# Reaching a set density in Ge3N4 (P31c) by varying the biaxial strain in the (0001) plane

Which biaxial strain in the (0001) plane puts the density of Ge3N4 (P31c) at 5.37 g/cm³, within 0.01 g/cm³? Calculations with LDA in the unnamed code settle it. Runs are only available at -0.5, 0, +0.5 and +1 %.

First run at 0 %, result 5.34 g/cm³. So far the result is too low. Because stretching a crystal usually lowers its density, the setting moves to -0.5 %, which gives 5.37 g/cm³. That is within the tolerance, so the search stops here.